Which biaxial strain in the (11-20) plane gives ZrRuP (P-62m) an in-plane stress of 1.9 GPa, within 0.4 GPa, is the question here, and calculations with PET-OMAD-S in UPET settle it. Only the settings -1, -0.5, +0.5 and +1 % enter the calculations, so the answer must come from among them.

A first run at -0.5 % returns -1.9 GPa.

The current result is too low, and more stretching needs more tensile stress. The next run therefore uses +0.5 % and yields 1.7 GPa. This meets the target of 1.9 GPa within the tolerance, so no further runs are needed.